The aim is to find the strain along [100] under uniaxial stress that brings the volume per atom of V2O5 (P2_1/m) to 11.30 Å³, to within 0.01 Å³. Calculations use r2SCAN+D3(BJ) in the unnamed code. Any run has to use one of -1.2, 0, +1.2 and +2.4 %.

The first run, at −1.2 %, gives 11.14 Å³.

The value so far is too low. Since stretching a crystal usually gives it more volume, the next run uses +1.2 %, which gives 11.30 Å³.

That is close enough to the target of 11.30 Å³, and the search stops here.